The question was at which pressure the median optical transition energy of Rb2KNb3O9 (P3m1) comes to 9.61 eV, within 0.02 eV. We answered it with r2SCAN (shifted to the revPBE0 gap) calculations in VASP. Runs can be performed at 0, 3, 6 and 12 GPa, and at no other setting.

The starting point was 12 GPa, which gave 9.43 eV. The search began at an extreme setting. That run gave a value below the target. All remaining candidates therefore lie on one side. The next run, at 3 GPa, gives 9.74 eV. A linear estimate from the last two runs places the target near 6.8 GPa. We used the nearest available setting, 6 GPa, and obtained 9.62 eV. This meets the tolerance. In total, the search required three runs.

The table that follows reports each run in the order of calculation.

| pressure (GPa) | median optical transition energy (eV) |
|---|---|
| 12 | 9.43 |
| 3 | 9.74 |
| 6 | 9.62 |